### Selecting from crystals of the Cu3Au type on the basis of transverse speed of sound

To find which of 8 crystals of the Cu3Au type reaches a transverse speed of sound of 1.847 km/s within 0.040 km/s, calculations with optB88-vdW in SIESTA 5.4.2 are made candidate by candidate. The volume per atom of each candidate is known from earlier calculations and is listed below.

| candidate | volume per atom (Å³) |
|---|---|
| Pt3Pb | 17.9 |
| TiPt3 | 15.4 |
| Al3Rh | 14.8 |
| Al3Co | 13.8 |
| TiZn3 | 14.8 |
| TiPd3 | 15.1 |
| Pt3Sn | 17.0 |
| CoPt3 | 14.7 |

Among crystals of the Cu3Au type, a larger volume per atom has mostly gone with a lower transverse speed of sound in earlier results, and this guides the search. To begin with, TiPd3 is calculated and yields 2.929 km/s. Since the result is too high, the next candidate has a larger volume per atom. This is Pt3Sn, at 17.0 Å³, and it gives 1.842 km/s. Since this is within the tolerance of the target value, this crystal is the one that was looked for, found after two runs.